Here we search among 14 crystals of space group R-3c for one with an electronic permittivity of 4.438, within 0.090. Each candidate is calculated in turn with PBE in VASP. The table below gives the minimum direct gap for each candidate, as obtained in earlier calculations.

```
candidate,minimum direct gap (eV)
CaCO3,5.103
Ga2O3,2.625
YAlO3,5.082
Y2O3,4.609
LaAlO3,4.091
Sr4PdO6,1.571
YGaO3,3.710
InBO3,3.023
ScBO3,4.135
CdSiO3,2.397
LuAlO3,5.058
LiTaO3,3.280
MgCO3,5.606
AlCl3,3.204
```

Within crystals of space group R-3c, earlier results show the minimum direct gaps and electronic permittivities mostly moving in opposite directions, with a larger minimum direct gap usually meaning a lower electronic permittivity. This is what guides our choice.

1. The first candidate is LuAlO3, and its electronic permittivity comes out as 4.072.
2. Since this falls short, the next candidate should have a smaller minimum direct gap. We take Y2O3, with 4.609 eV, and get 4.141.
3. A straight line through the last two results puts the target at a minimum direct gap of about 2.676 eV. Of the candidates left, Ga2O3 comes nearest (2.625 eV), and it gives 4.481.

Its value matches the target of 4.438 within the tolerance, so this is the crystal the search was meant to find.